# Finding the pressure that gives KI (rock salt) a chosen minimum direct gap

The pressure is varied for KI (rock salt). The aim is a minimum direct gap of 4.62 eV, with a tolerance of 0.05 eV. Quantum ESPRESSO computes each run with PBE. Only the following settings can be computed: 0, 2, 4, 6 and 8 GPa.

At 0 GPa, the first run yields 3.88 eV. An extreme setting was tried first. The value there is too low. Only one direction is left open. Setting 2 GPa is run next. It yields 4.20 eV. From the last two runs, a straight line gives about 4.6 GPa. We take 4 GPa, the nearest setting. It returns 4.43 eV. The linear estimate from the last two runs is about 5.7 GPa. We run the nearest setting, 6 GPa. The result is 4.62 eV. This meets the target. The answer is 6 GPa, with 4.62 eV. The search took four runs.